At which pressure does the Fermi velocity of CoSi2 (fluorite) reach 7.770 ×10⁵ m/s, within 0.010 ×10⁵ m/s? Calculations with AM05 in VASP 6.6.1 answer this. The choice of setting is restricted to 0, 2, 4 and 8 GPa.

Starting at 0 GPa gives 7.559 ×10⁵ m/s. With the first run at an extreme setting giving too low a value, the search can continue on one side only. It continues with 4 GPa, which gives 7.669 ×10⁵ m/s. By a straight line through the last two results, the target lies at about 7.7 GPa. Run at the nearest setting, 8 GPa: 7.771 ×10⁵ m/s. The target 7.770 ×10⁵ m/s is met within the tolerance, which ends the search after three runs.